We search for the biaxial strain in the (0001) plane that brings the minimum direct gap of MgSiN2 (R3m) to 1.14 eV within 0.03 eV, using AM05 in Quantum ESPRESSO. We take the crystal structures as relaxed with PBE and do not relax them again. Runs are available at -3, -1.5, 0, +1.5 and +3 % and at no other setting.

The search begins at -1.5 %, which gives 1.60 eV.
The value lies above the target. With only one run, the direction is unclear, so a second run at +1.5 % follows and gives 1.32 eV.
The last two runs define a straight line that hits the target at about +3.4 %. We calculate at the nearest available setting, +3 %, which gives 1.16 eV.
This falls inside the tolerance, and no further run is needed.